Which of the crystals of space group R-3 has the wanted maximum zone-centre phonon frequency without LO shift

Here the question is which of 8 crystals of space group R-3 gives a maximum zone-centre phonon frequency without LO shift of 486.25 cm⁻¹. A deviation of 8.00 cm⁻¹ is allowed. The maximum zone-centre phonon frequency without LO shift is calculated candidate by candidate, using LDA in CP2K 2026.2.

For each candidate, the volume per atom has already been calculated. The values are collected below.

| candidate | volume per atom (Å³) |
|---|---|
| La2SnPbO6 | 15.3 |
| SnPbBi2O6 | 15.6 |
| Sc2SnPbO6 | 13.6 |
| Y2SnPbO6 | 14.7 |
| Si | 17.4 |
| Ge | 19.8 |
| Y2ScAlO6 | 10.9 |
| CaPbO3 | 13.8 |

Earlier results cover crystals of space group R-3. In them, the maximum zone-centre phonon frequency without LO shift is mostly lower where the volume per atom is larger. This helps decide which candidate to try.

1. CaPbO3 is calculated first. The result is 557.05 cm⁻¹.
2. That is too high. So the next crystal should have a larger volume per atom. The choice is La2SnPbO6, with a volume per atom of 15.3 Å³. It gives 594.89 cm⁻¹.
3. This step went the wrong way. La2SnPbO6 was chosen for its volume per atom, but the result moved away. The volume per atom alone does not decide. The search continues. As the value is too high, the next candidate should have a larger volume per atom. For Si, with 17.4 Å³, the calculation gives 487.70 cm⁻¹.

The search ends here. This crystal is the one sought.